Target: a band gap of 2.11 eV, within 0.20 eV, among 8 crystals with the zinc-blende structure. Candidates are calculated sequentially with HSE06 in VASP. The geometries used here were obtained from an earlier relaxation with r2SCAN. The candidates, with their known values of mean atomic mass, are as follows.

| candidate | mean atomic mass (u) |
|---|---|
| BeS | 20.54 |
| MgO | 20.15 |
| BeSe | 43.99 |
| TaGe | 126.79 |
| GeSn | 95.67 |
| CoN | 36.47 |
| SnC | 65.36 |
| CdSe | 95.69 |

The search draws on a trend seen in earlier results for crystals with the zinc-blende structure, where a higher mean atomic mass mostly comes with a smaller band gap. We begin with MgO, which gives 5.26 eV. As the value exceeds the target, a crystal with a higher mean atomic mass is chosen next. This is GeSn, at 95.67 u, and the result is 0.00 eV. A straight line through the last two results puts the target at a mean atomic mass of about 65.38 u. Of the remaining candidates, SnC comes closest (65.36 u), and it gives 1.58 eV. From the last two results, a linear estimate places the target at about 55.19 u in mean atomic mass. Among those left, BeSe is nearest, with 43.99 u, and returns 3.52 eV. The search ends here without a match. On the basis of the results so far and the rule guiding the search, the wanted crystal should have a mean atomic mass between 43.99 u and 65.36 u, but none of the candidates not yet calculated falls in that range. The closest result was that of SnC, at 1.58 eV.